# Searching crystals that contain aluminium for a wanted minimum direct gap

We have 15 crystals that contain aluminium. We want one whose minimum direct gap is 3.3 eV, give or take 0.2 eV. The minimum direct gap comes from HSE06 calculations in the unnamed code, one crystal after another. These calculations start from structures relaxed with PBE.

Known in advance: the mean atomic mass of each candidate. Here it is:

| candidate | structure | mean atomic mass (u) |
|---|---|---|
| AlGaIn2S6 | P-6m2 | 51.87 |
| La2YAlO6 | P4/mmm | 48.97 |
| AlSb | wurtzite | 74.37 |
| ScAlO3 | R32 | 23.99 |
| ScAlO3 | cubic perovskite | 23.99 |
| Al2O3 | R-3c | 20.39 |
| YAlO3 | cubic perovskite | 32.78 |
| LaYAl2O6 | P4/mmm | 37.78 |
| YAl3N4 | Cmmm | 28.23 |
| Sc4AlN5 | C2/m | 27.68 |
| Al3In2BN6 | P3m1 | 33.79 |
| AlIn2Sb3 | P3m1 | 103.65 |
| Al2GaBiSb4 | P-4m2 | 102.46 |
| LaAl2BiO6 | R32 | 49.78 |
| Al2Ga2As3P | R3m | 56.14 |

Earlier results for crystals that contain aluminium show that a higher mean atomic mass mostly goes with a smaller minimum direct gap. This guides the choice.

First candidate: AlGaIn2S6. Result: 1.1 eV. The result is below the target. Next: a crystal with a lower mean atomic mass, namely ScAlO3 (R32) (23.99 u). Result: 6.4 eV. A straight line through the last two results reaches the target at a mean atomic mass near 40.30 u. The closest candidate still left is LaYAl2O6 (37.78 u), which gives 4.7 eV. From a straight line through the two most recent points, a mean atomic mass of about 49.14 u is expected to meet the target. Among those left, La2YAlO6 (48.97 u) is nearest, and its result is 3.3 eV. This crystal meets the target of 3.3 eV. The search ends after four runs.